Calculations with SCC-DFTB, performed in DFTB+, are used to determine the biaxial strain in the (001) plane at which C (diamond) attains a density of 3.45 g/cm³, within 0.01 g/cm³. Calculations can be carried out only at the following settings: -1.6, -0.8, 0, +0.8 and +1.6 %.

Starting at 0 %, the calculation gives 3.54 g/cm³. At this stage the result was too high. It is known that stretching a crystal usually lowers its density. Accordingly, the search moved to +0.8 %, where the calculated value was 3.50 g/cm³. The straight line through the two most recent points crosses the target at about +1.80 %. A run at +1.6 %, the nearest available setting, gives 3.45 g/cm³. This satisfies the tolerance. In total the search comprised three runs.

The runs described above are listed in the following table in the order in which they were carried out.

```
strain (%),density (g/cm³)
0,3.54
0.8,3.50
1.6,3.45
```